**Determination of the biaxial strain in the (0001) plane at which CdPSe3 (R-3) attains a given band gap**

For CdPSe3 (R-3), the band gap depends on the biaxial strain in the (0001) plane. The aim is to find the setting that gives 1.771 eV within a tolerance of 0.020 eV, and r2SCAN+D3(BJ) calculations in VASP are used for this. Only a limited set of settings is available for the calculations, namely -2, -1, 0, +1 and +2 %.

A first run is made at 0 %, and a value of 1.664 eV is obtained. The value falls short of the target, but one run does not show which way to go. A further run at -1 % is made, and 1.772 eV is obtained. The result agrees with the target within the tolerance, so the search is stopped after two runs.